I look for a Young's modulus of 94.0 GPa, within 8.0 GPa, among 11 crystals that contain indium. Each candidate is calculated separately with MACE-MPA-0 in MACE.

I start from the mean nearest-neighbour distances calculated earlier for each candidate.

| candidate | structure | mean nearest-neighbour distance (Å) |
|---|---|---|
| YInN2 | P4/mmm | 2.4044 |
| GaInAg2S4 | I-42m | 2.4103 |
| AlInNi2 | P4/mmm | 2.6244 |
| ScInO3 | P-3m1 | 2.1465 |
| Y2GaInN4 | Pm | 2.1227 |
| LiMn2InTe4 | I-42m | 2.7645 |
| ScGa4InN6 | P3m1 | 1.9875 |
| Ga5InAs3P3 | Pm | 2.4219 |
| In2SeS | P4/nmm | 2.8280 |
| AlGa2In2N5 | R-3m | 2.1696 |
| In2Ag8AuSb | Amm2 | 2.9321 |

Previous results for crystals that contain indium link mean nearest-neighbour distance and Young's modulus. Those with a larger mean nearest-neighbour distance mostly have a lower Young's modulus, and I choose on that basis. GaInAg2S4 comes first. It gives 49.3 GPa. That is below the target. Next is ScInO3, with a smaller mean nearest-neighbour distance of 2.1465 Å. Result: 79.3 GPa. The last two results, joined by a straight line, point to a mean nearest-neighbour distance of about 2.0172 Å. I pick ScGa4InN6, at 1.9875 Å, and get 147.9 GPa. Linear estimate: the target lies near a mean nearest-neighbour distance of 2.1124 Å. The closest remaining candidate is Y2GaInN4 (2.1227 Å), which gives 101.0 GPa. This crystal fits, which ends the search.